Our goal is a crystal with a formation energy of −0.402 eV/atom, allowing 0.100 eV/atom either way. There are 12 crystals of three elements to choose from, and each calculation, done with WC in SIESTA, covers one of them.

Each candidate's mean atomic mass is known in advance and listed here.

```
candidate	structure	mean atomic mass (u)
LiIn4F5	R-3m	56.12
Ag5Cl4F	I4/mmm	70.01
ZnSnF6	R-3	37.26
Pb3Te2Se	I4/mmm	159.30
HfTa2C3	P-3m1	96.07
MgZn3O4	Amm2	35.56
Pt2SiGe	P2_1/c	122.72
YZn3C2	P6/mmm	51.51
SnPb5Te6	C2/m	160.03
W2MoSe9	Cmmm	97.86
Ba4Se3S5	P1	78.88
ScGaO3	P3m1	32.54
```

Among crystals of three elements, a higher mean atomic mass has mostly gone with a higher formation energy in earlier results, which tells us where to look.

We start with LiIn4F5, which gives −1.808 eV/atom. Being below the target, the result points to a higher mean atomic mass. For Pt2SiGe (mean atomic mass 122.72 u), the calculation gave −0.578 eV/atom. Since the result is too low, Pb3Te2Se comes next. Its mean atomic mass of 159.30 u is higher. The calculation gives −0.450 eV/atom. So this crystal is the one we were looking for.